**Tuning the maximum gap near the Fermi level of GeO2 (rutile) by share of Ge replaced by Se**

We want to find the share of Ge replaced by Se at which the maximum gap near the Fermi level of GeO2 (rutile) reaches 3.6 eV, within 0.2 eV. To answer this, we run calculations with HSE06 in VASP. Our runs are limited to the settings 0, 6.25, 12.5 and 25 %.

At 6.25 %, our first run yields 3.0 eV. This is too low, and one run does not show which way to move, so we make a second run at 25 %. It gives 2.6 eV. We are moving away from the target, so the next run uses 0 %, on the other side, and gives 3.9 eV. The search ends here without a setting that works. Between 0 % and 6.25 % the result crosses 3.6 eV, but both values fall outside the tolerance. Of the two, 0 % comes closest with 3.9 eV. A straight line between them hits the target at roughly 2.1 %.

To keep track of the steps, the table below sets out every run in the order in which it happens.

\begin{tabular}{lr}
\hline
share replaced (\%) & max. gap near the Fermi level (eV) \\
\hline
6.25 & 3.0 \\
25 & 2.6 \\
0 & 3.9 \\
\hline
\end{tabular}